For ZrNbPb2O6 (P4mm), the biaxial strain in the (001) plane giving a mean nearest-neighbour distance of 2.155 Å within 0.002 Å is sought by calculation (SevenNet-l3i5, SevenNet). Settings that can be run are limited to -1.2, 0, +1.2 and +2.4 %.

Initial setting -1.2 %. Result: 2.116 Å. So far the value is too low. The next run uses 0 %, chosen because stretching a crystal usually moves its atoms apart. It gives 2.137 Å.

A linear estimate gives about +1.0 %. Run at +1.2 %, nearest possible: 2.150 Å. The step was in the right direction but fell short. At +2.4 % the result is 2.158 Å. Search ended without a match. The results for +1.2 % and +2.4 %, which are neighbouring settings, lie on either side of 2.155 Å, both outside tolerance. +2.4 % is closest at 2.158 Å. Interpolated setting for the target: about +1.9 %.